The search covers 13 crystals that contain zirconium. Its aim is a density of states near the Fermi level of 0.92 states/eV per atom, within 0.03 states/eV per atom. Each step is one calculation with PBEsol in GPAW. Each candidate has a mean nearest-neighbour distance from earlier calculations. These values are collected in the table.

```
candidate    structure  mean nearest-neighbour distance (Å)
Zr2HfCN2         P-3m1                                 2.26
ZrTi2Si2Ge        Cmmm                                 2.61
Zr2TaVSi4         Pmm2                                 2.63
ZrHf3N4          P-6m2                                 2.26
Zr2HC             R-3m                                 2.29
BaLu2Zr          P-6m2                                 3.26
Zr2Al         P6_3/mmc                                 2.84
ZrGe              Pnma                                 2.68
ZrZnNi4          F-43m                                 2.49
Zr2TiMoSi4          Pm                                 2.52
ZrWN              P3m1                                 2.15
Zr2HfAl3Ni3       Amm2                                 2.55
ZrCu            P4/nmm                                 2.69
```

Among crystals that contain zirconium, a larger mean nearest-neighbour distance mostly goes with a higher density of states near the Fermi level. This rule comes from earlier results. It is used to pick the next candidate.

Candidate one is ZrCu. The calculated value is 0.59 states/eV per atom. The value is too low. The search moves to a larger mean nearest-neighbour distance. For Zr2Al, with 2.84 Å, the result is 0.92 states/eV per atom. This crystal is the one that was looked for.